Exercise: find the biaxial strain in the (100) plane for which the density of CdP2 (Pna2_1) equals 4.024 g/cm³ to within 0.007 g/cm³. We use HSE06, as implemented in VASP 6.6.1. Only the settings -1, 0, +1 and +2 % are available for the calculations.

Step 1: run at 0 %. The value is 4.120 g/cm³. The value so far is too high. We know that stretching a crystal usually lowers its density. This tells us which side to search. The next setting is +2 %, and it gives 4.024 g/cm³. That is close enough to 4.024 g/cm³. No further run is needed.